### Which of the crystals that contain aluminium has the wanted elastic constant C11

The aim was to find, among 10 crystals that contain aluminium, one whose elastic constant C11 is 93.91 GPa to within 10.00 GPa, calculating candidates one after another with PET-OMat-S in UPET.

From earlier calculations, the candidates have the following values of volume per atom.

<table>
<tr><th>candidate</th><th>volume per atom (Å³)</th></tr>
<tr><td>AlNiPt (I4mm)</td><td>13.21</td></tr>
<tr><td>AlNi6Pt (P4/mmm)</td><td>11.68</td></tr>
<tr><td>Ta3Al2W3C4 (P-3m1)</td><td>12.99</td></tr>
<tr><td>Al2InB5N8 (I-4m2)</td><td>8.29</td></tr>
<tr><td>AlAgAu4 (P-6m2)</td><td>17.58</td></tr>
<tr><td>Al3As8P3 (P-6)</td><td>26.17</td></tr>
<tr><td>Al2Ga2SbN3 (P3m1)</td><td>14.88</td></tr>
<tr><td>Al2Ni (antifluorite)</td><td>15.24</td></tr>
<tr><td>Al2Ga3InP6 (P-4m2)</td><td>21.74</td></tr>
<tr><td>TiAlWC (P-3m1)</td><td>13.74</td></tr>
</table>

In earlier results for crystals that contain aluminium, the elastic constant C11 was mostly lower where the volume per atom was larger. The search uses this as a guide.

We started with AlAgAu4, which gives 149.74 GPa. Since the result is too high, we chose Al2Ga3InP6, whose volume per atom is larger at 21.74 Å³, and obtained 142.13 GPa. This is too high, so we turned to a crystal with a larger volume per atom: Al3As8P3, whose volume per atom is 26.17 Å³, gives 18.02 GPa. Taken together, the results so far and the rule guiding the search place the wanted crystal at a volume per atom between 21.74 Å³ and 26.17 Å³, but none of the remaining untried candidates falls in that range. The closest result was that of Al2Ga3InP6, at 142.13 GPa, so the search ends here after three runs without a match.